A target density among crystals of space group P4/mmm

Which of 9 crystals of space group P4/mmm has a density of 5.379 g/cm³, within 0.200 g/cm³? Candidates are calculated one at a time, using SevenNet-0 in SevenNet.

Below, each candidate appears with its known mean atomic mass.

```json
[
  {"candidate": "CaCuSe2", "mean atomic mass (u)": 65},
  {"candidate": "LuYSc2O6", "mean atomic mass (u)": 45},
  {"candidate": "Mn2Co4PbSb", "mean atomic mass (u)": 84},
  {"candidate": "GdYN2", "mean atomic mass (u)": 69},
  {"candidate": "ZrHfCN", "mean atomic mass (u)": 74},
  {"candidate": "Al2RhRu", "mean atomic mass (u)": 64},
  {"candidate": "LaLuAl2O6", "mean atomic mass (u)": 46},
  {"candidate": "K2NbBiO6", "mean atomic mass (u)": 48},
  {"candidate": "NaAgCl2", "mean atomic mass (u)": 50}
]
```

Earlier results for crystals of space group P4/mmm show a trend. Those with a higher mean atomic mass mostly have a higher density. This guides the choice. The opening candidate, Al2RhRu, yields 7.886 g/cm³. Too high. K2NbBiO6, with a lower mean atomic mass of 48 u, comes next. It yields 5.473 g/cm³. This is the crystal sought. The search ends after two runs.